## Matching a wanted ionisation energy among films that contain sulfur

Among 11 films that contain sulfur, we seek one whose ionisation energy is 5.9 eV, within 0.1 eV. Calculations with PBEsol in VASP check the candidates one at a time. Earlier calculations give the mean nearest-neighbour distance of each candidate. The table lists them.

```
candidate          crystal structure                    film  mean nearest-neighbour distance (Å)
Hf3Sn3Te2S10(110)                  –  8 Å, Te at the surface                               2.4761
ZnGaPS(11-20)                    R3m                   7.6 Å                               2.2984
Ga4CdSb4S(11-20)                 R3m                   8.6 Å                               2.5527
LiGaS2(11-20)                      –   8 Å, S at the surface                               2.2297
Hf2SN2(11-20)               P6_3/mmc                   7.1 Å                               2.1572
NaYS2(11-20)                    R-3m                   9.8 Å                               2.6794
ZnCd2SeS2(010)                  Imm2                  18.2 Å                               2.4003
ZnAlPS(11-20)                    R3m                  17.2 Å                               2.3042
Cd4TeSeS2(010)                    Cm                  10.7 Å                               2.5467
Pb5Te2Se2S(11-20)                R3m                   6.6 Å                               2.7990
BaS(11-20)                 NiAs type                   6.6 Å                               3.0198
```

Earlier results for films that contain sulfur show a pattern. Those with a larger mean nearest-neighbour distance mostly have a lower ionisation energy. This guides the choice of the next candidate.

First up is ZnCd2SeS2(010), with an ionisation energy of 5.7 eV.

Too low. ZnAlPS(11-20) has a smaller mean nearest-neighbour distance, namely 2.3042 Å, so it comes next. It gives 5.8 eV.

This is the crystal the search was looking for.